# Screening crystals of space group F-43m that contain selenium for a target bulk modulus

Which of 11 crystals of space group F-43m that contain selenium has a bulk modulus of 58.45 GPa, to within 0.50 GPa? We calculate the bulk modulus for one candidate at a time, using PET-OMat-S in UPET 0.3.1. Here is the mean nearest-neighbour distance of each candidate, as found in earlier calculations.

| candidate | mean nearest-neighbour distance (Å) |
|---|---|
| MgSc4ZnSe8 | 2.588 |
| VAl4HgSe8 | 2.561 |
| CaMgSc4Se8 | 2.682 |
| LiScCo4Se8 | 2.427 |
| MgSc4MnSe8 | 2.602 |
| MgSc4CdSe8 | 2.653 |
| LiAlCo4Se8 | 2.398 |
| ZnCr4NiSe8 | 2.445 |
| Mn4AlCuSe8 | 2.459 |
| MgCr4CuSe8 | 2.503 |
| InMo4Se8 | 2.515 |

Earlier results for crystals of space group F-43m that contain selenium show that those with a larger mean nearest-neighbour distance mostly have a lower bulk modulus. We use this to guide our choice. First, ZnCr4NiSe8: the calculation gives 70.27 GPa. The result is above the target, so the next candidate should have a larger mean nearest-neighbour distance. We choose MgSc4MnSe8, with 2.602 Å, and get 57.30 GPa. A straight line through the last two results puts the target at a mean nearest-neighbour distance of about 2.588 Å. Of the crystals left, MgSc4ZnSe8 comes nearest, with 2.588 Å, and it gives 58.15 GPa. This is within the tolerance, so this crystal is the one we were looking for.